Calculations with SevenNet-0 in SevenNet 0.13.0 are made for one candidate at a time, to find which of 10 crystals that contain cadmium has a formation energy of -0.652 eV/atom within 0.060 eV/atom.

For each candidate, the mean nearest-neighbour distance from earlier calculations is shown in the table.

| candidate | mean nearest-neighbour distance (Å) |
|---|---|
| Mg2Zn3CdO6 (R3) | 2.011 |
| Mg5Cd2O7 (I4/mmm) | 2.119 |
| Lu4CdNi (F-43m) | 2.889 |
| SrCd2As2 (P-3m1) | 2.860 |
| Mg3ZnCd2Se3S3 (P31m) | 2.485 |
| TaCdSe2 (P-6m2) | 2.691 |
| LiCd5O3F5 (R3m) | 2.179 |
| MnCdSe2 (P3m1) | 2.586 |
| CdSiBi2 (I-42d) | 2.791 |
| Zn2CdO3 (Cmc2_1) | 2.034 |

The choice is guided by earlier results for crystals that contain cadmium, in which those with a larger mean nearest-neighbour distance mostly have a higher formation energy. The search starts with Mg2Zn3CdO6, giving -1.788 eV/atom. The result falls short of the target, and a candidate with a larger mean nearest-neighbour distance is therefore chosen, namely Mg3ZnCd2Se3S3 (2.485 Å). It yields -1.010 eV/atom. A mean nearest-neighbour distance of about 2.703 Å is estimated for the target by a straight line through the last two points. TaCdSe2, with 2.691 Å, comes nearest and yields -0.626 eV/atom. The crystal sought is thus found after three runs.